Search among crystals that contain iron for a target Sommerfeld coefficient

We search 10 crystals that contain iron for a Sommerfeld coefficient of 5.813 mJ/(K²·mol of atoms), within 1.000 mJ/(K²·mol of atoms). Each candidate is calculated in turn with PBEsol+DMFT in w2dynamics. All structures had first been relaxed using PBEsol. The calculations assume a paramagnet at 600 K. The following table gives the quasiparticle mass enhancement of every candidate. The values come from earlier calculations.

<table>
<tr><th>candidate</th><th>mass enhancement</th></tr>
<tr><td>TaFe3 (Cu3Au type)</td><td>2.1</td></tr>
<tr><td>Ti3FeS6 (R-3)</td><td>1.3</td></tr>
<tr><td>Fe2S3 (R-3c)</td><td>1.3</td></tr>
<tr><td>FeSiGe (I4/mmm)</td><td>1.4</td></tr>
<tr><td>Fe3As (Pm-3n)</td><td>3.7</td></tr>
<tr><td>VFe3 (Cu3Au type)</td><td>1.9</td></tr>
<tr><td>NbFe3 (Cu3Au type)</td><td>2.1</td></tr>
<tr><td>FeN (I4/mmm)</td><td>4.1</td></tr>
<tr><td>GaFe3 (P6_3/mmc)</td><td>3.8</td></tr>
<tr><td>Fe6Ge2B (P-62m)</td><td>3.7</td></tr>
</table>

For crystals that contain iron, a larger quasiparticle mass enhancement mostly goes with a larger Sommerfeld coefficient. The choice of candidate follows this. The first candidate is Fe3As. Its Sommerfeld coefficient comes out at 20.491 mJ/(K²·mol of atoms). The result exceeds the target. We move to NbFe3, with a smaller quasiparticle mass enhancement of 2.1, and get 9.177 mJ/(K²·mol of atoms). Drawing a straight line through the last two results gives a quasiparticle mass enhancement near 1.6. Next is FeSiGe, with 1.4. It gives 1.188 mJ/(K²·mol of atoms). From a straight line through the last two points, the target lies near a quasiparticle mass enhancement of 1.8. We take VFe3, at 1.9, and get 8.159 mJ/(K²·mol of atoms). The search ends without a match. Based on the results so far and the search rule, the wanted crystal should have a quasiparticle mass enhancement between 1.4 and 1.9. No untried candidate falls in that range. The closest result was for VFe3, at 8.159 mJ/(K²·mol of atoms).